Looking through crystals that contain arsenic to match a required band gap

Among 12 crystals that contain arsenic, the aim was to find one with a band gap of 0.99 eV, within 0.06 eV. Each candidate was calculated separately with HSE06 in VASP 6.6.1. For each candidate, the mean nearest-neighbour distance was known from earlier calculations. The values were as follows.

| candidate | structure | mean nearest-neighbour distance (Å) |
|---|---|---|
| Mg2Ge2Sb3As | C2 | 2.5701 |
| ZnSiSbAs | Pc | 2.4440 |
| ZnSiSbAs | I2_12_12_1 | 2.4658 |
| Al2InAs3 | I-4m2 | 2.4929 |
| Ca8Bi3AsO2 | Amm2 | 2.6740 |
| MgGa2SiAs4 | I-42m | 2.4143 |
| Al4GaAs3N2 | I-4m2 | 2.2120 |
| MgSiAs2 | I-42d | 2.4210 |
| GaIn6As7 | R3 | 2.5778 |
| In2SbAs | P3m1 | 2.6972 |
| NaAsSe2 | R3m | 2.7775 |
| Al6AsN5 | P31m | 1.9345 |

For crystals that contain arsenic, earlier results had shown that a larger mean nearest-neighbour distance mostly went with a smaller band gap. The next candidate was chosen with this in mind. For the first candidate, ZnSiSbAs (Pc), the band gap was 1.34 eV. Because the result was too high, the search turned to a larger mean nearest-neighbour distance. Al2InAs3, with a mean nearest-neighbour distance of 2.4929 Å, gave 1.88 eV. With Al2InAs3, the value moved away from the target instead of toward it. This showed that the mean nearest-neighbour distance alone did not decide the result, and the search was continued. Because the result was too high, the search turned to a larger mean nearest-neighbour distance. In2SbAs, with a mean nearest-neighbour distance of 2.6972 Å, gave 0.00 eV. From a straight line through the last two results, the target corresponded to a mean nearest-neighbour distance of about 2.5896 Å. Among the candidates left, GaIn6As7 was nearest at 2.5778 Å. Its result was 0.50 eV. Since the result was below the target, I moved to a smaller mean nearest-neighbour distance and took Mg2Ge2Sb3As (2.5701 Å). This gave 1.00 eV. Since this was close enough to 0.99 eV, this crystal was the one looked for and the search ended after five runs.